Matching a target maximum zone-centre phonon frequency without LO shift among crystals that contain selenium

The question was which of 14 crystals that contain selenium had a maximum zone-centre phonon frequency without LO shift of 426 cm⁻¹, within 80 cm⁻¹. The maximum zone-centre phonon frequency without LO shift was calculated for one candidate at a time with r2SCAN+D3(BJ) in the unnamed plane-wave code.

The following table gives the known mean atomic mass of each candidate.

| candidate | structure | mean atomic mass (u) |
|---|---|---|
| Mo4Se3S5 | P3m1 | 65 |
| Ga4Te3Se | Pm | 93 |
| CuSeCN | P6_3mc | 42 |
| WSe2 | Pmn2_1 | 114 |
| BiSeBr | Pnma | 123 |
| Ti3Te5Se | R3 | 96 |
| BaNaAgSnSe4 | C2 | 88 |
| InSe | P-6m2 | 97 |
| Sc2Se3 | C2/m | 65 |
| Hf3SeS5 | R3 | 86 |
| ZnSe | P4/nmm | 72 |
| ScGaAu2Se4 | P-3m1 | 103 |
| TiSe2 | R3m | 69 |
| H2SeC4N | P2_1/c | 18 |

For crystals that contain selenium, earlier results indicated that the maximum zone-centre phonon frequency without LO shift was mostly lower where the mean atomic mass was higher. This rule guided the search.

1. The first candidate was Hf3SeS5, whose maximum zone-centre phonon frequency without LO shift came out as 327 cm⁻¹.
2. To raise the value, ZnSe was calculated next, its mean atomic mass being 72 u and thus lower. The result was 246 cm⁻¹.
3. Against expectation, ZnSe moved the result away from the target, showing that the mean atomic mass did not settle the matter. A candidate with a lower mean atomic mass was needed because the result was too low. Mo4Se3S5, with 65 u, gave 466 cm⁻¹.

With this result the crystal sought was found, and no further candidates were calculated.